The aim was a band gap of 1.636 eV for WSe2 (P6_3/mmc), within 0.010 eV, by adjusting the strain along [0001] under uniaxial stress. All runs were B3LYP calculations in PySCF 2.15.1. For the geometries, I used structures that had been relaxed with PBE+D3(BJ) beforehand. We can run at -3.6, -2.4, -1.2 and 0 %, but not at anything in between or beyond those.

I started at 0 %, which gave 1.831 eV. The first run used a setting at one end of the range, and its result was too high. That leaves only the settings on one side, so I tried -2.4 % next, which gave 1.699 eV.

Drawing a straight line through the last two results gives about -3.5 % for the target. The closest setting I could use was -3.6 %, and there the result was 1.635 eV. That falls within the tolerance, so no further runs were needed.